Calculations with PBEsol+D3 in SIESTA 5.4.2 are run on one candidate at a time to find which of 14 films with (11-20) faces has an electron affinity of 2.358 eV, within 0.100 eV. All structures were relaxed with PBEsol before these calculations.

Earlier calculations supply the band gap for the candidates, tabulated here.

\begin{tabular}{lrrr}
\hline
candidate & crystal structure & film & band gap (eV) \\
\hline
K2SeBr2O5(11-20) & – & 12 Å, Se at the surface & 2.31 \\
K2SBr2O5(11-20) & – & 12 Å, S at the surface & 3.04 \\
GaBiO3(11-20) & R3c & 8.3 Å & 2.26 \\
GaAlN2(11-20) & P3m1 & 7.9 Å & 2.20 \\
Be3Si3AsP5(11-20) & – & 11 Å, As at the surface & 0.16 \\
LiAlS2(11-20) & P3m1 & 7.5 Å & 2.63 \\
GaSb(11-20) & wurtzite & 6.5 Å & 0.51 \\
La2SO2(11-20) & P-3m1 & 6.0 Å & 2.33 \\
Mg3P2(11-20) & P-3m1 & 10.3 Å & 0.84 \\
CsLuS2(11-20) & P6\_3/mmc & 7.9 Å & 2.43 \\
Be3Si3SbP5(11-20) & – & 11 Å, Sb at the surface & 0.21 \\
KBrO3(11-20) & – & 12 Å, O at the surface & 3.88 \\
LaGaO3(11-20) & R-3c & 8.3 Å & 2.73 \\
Ga5As3P2(11-20) & R3m & 7.9 Å & 1.04 \\
\hline
\end{tabular}

In films with (11-20) faces, as earlier results show, a smaller electron affinity mostly accompanies a larger band gap. The search uses this as a guide.

First comes Mg3P2(11-20). Its electron affinity is 3.407 eV.

The last result is too high, so a crystal with a larger band gap comes next: GaAlN2(11-20), at 2.20 eV. It gives 3.503 eV.

The result for GaAlN2(11-20) moved away from the target, against the rule of thumb, so the band gap is not all that counts. The search continues. As the value is above the target, KBrO3(11-20) is chosen next for its larger band gap of 3.88 eV. It yields 2.426 eV.

This crystal is the one sought, and the search ends.